Screening of indium-doped crystals for a target maximum gap near the Fermi level

Calculations with PBEsol in the unnamed code were run one candidate at a time to find which of 10 indium-doped crystals gives a maximum gap near the Fermi level of 0.691 eV within 0.080 eV.

Values of distance to the site's neighbours for all candidates, taken from previous calculations, were as follows.

```json
[
  {"candidate": "Pb3O4", "crystal structure": "Pbam", "defect": "In-doped, cell of 28 atoms", "mean distance to neighbours (Å)": 2.211},
  {"candidate": "Si3Ge3N8", "crystal structure": "Pm", "defect": "In-doped, cell of 28 atoms", "mean distance to neighbours (Å)": 2.026},
  {"candidate": "Ti4Bi2O11", "crystal structure": "C2/m", "defect": "In-doped, cell of 34 atoms", "mean distance to neighbours (Å)": 2.142},
  {"candidate": "BaTiO3", "crystal structure": "Amm2", "defect": "In-doped, cell of 40 atoms", "mean distance to neighbours (Å)": 2.140},
  {"candidate": "ZnCd3SeS3", "crystal structure": "Ima2", "defect": "In-doped, cell of 32 atoms", "mean distance to neighbours (Å)": 2.569},
  {"candidate": "GaAs", "crystal structure": "wurtzite", "defect": "In-doped, cell of 36 atoms", "mean distance to neighbours (Å)": 2.590},
  {"candidate": "Ge2N2O", "crystal structure": "Cmc2_1", "defect": "In-doped, cell of 40 atoms", "mean distance to neighbours (Å)": 2.065},
  {"candidate": "ZnCdSn2O6", "crystal structure": "R3", "defect": "In-doped, cell of 40 atoms", "mean distance to neighbours (Å)": 2.180},
  {"candidate": "Ga7As3P4", "crystal structure": "R3", "defect": "In-doped, cell of 28 atoms", "mean distance to neighbours (Å)": 2.548},
  {"candidate": "ZnCu2GeS4", "crystal structure": "I-42m", "defect": "In-doped, cell of 40 atoms", "mean distance to neighbours (Å)": 2.491}
]
```

Previous results for indium-doped crystals had shown that a larger distance to the site's neighbours was mostly accompanied by a smaller maximum gap near the Fermi level, and the next pick was based on this. Run one was done for In-doped Si3Ge3N8 and gave 2.626 eV. With the result too high, the search moved to a larger distance to the site's neighbours: In-doped ZnCu2GeS4 (2.491 Å), which gave 0.408 eV. Too low. The next candidate, In-doped Pb3O4, had a smaller distance to the site's neighbours (2.211 Å) and gave 0.713 eV. The requirement was met, and no further crystals were examined.